# Density of Te (P3_121) as a function of strain along [1-100] under uniaxial stress, and where it meets the target

At what strain along [1-100] under uniaxial stress does the density of Te (P3_121) come to 6.65 g/cm³, within 0.01 g/cm³? The runs below, done with PBEsol in VASP, answer this. I should say that runs are possible at -1.2, 0, +1.2 and +2.4 % and at nothing in between.

The first run was at +2.4 %, with a result of 6.54 g/cm³. The value so far is too low. Since stretching a crystal usually lowers its density, the next setting belongs on the side that corrects this, so I tried 0 %, which gives 6.62 g/cm³. A straight line through the last two runs reaches the target at about −0.9 %. The nearest setting available is −1.2 %, which gave 6.65 g/cm³. That meets the target within the tolerance, so there was no need to go further. In all, the search used three runs.

The table below lists every run from the steps above, in the order they were done.

```
strain (%)	density (g/cm³)
2.4	6.54
0	6.62
-1.2	6.65
```